Search for the isotropic strain at which HfO2 (fluorite) reaches a given width of the top valence band

Task: find the isotropic strain at which the width of the top valence band of HfO2 (fluorite) reaches 1.88 eV, within 0.01 eV. Each run calculates the width of the top valence band with PBEsol in the unnamed code. Calculations can be run at -3, -2.5, -2, -1.5, -1, -0.5, 0, +1, +1.5 and +3 % and at no other settings.

At +1.5 %, the first calculation gives 1.83 eV.

To find the direction from a result that is too low, a second run is made at 0 %, giving 1.88 eV.

With this result inside the tolerance, the search for 1.88 eV is complete.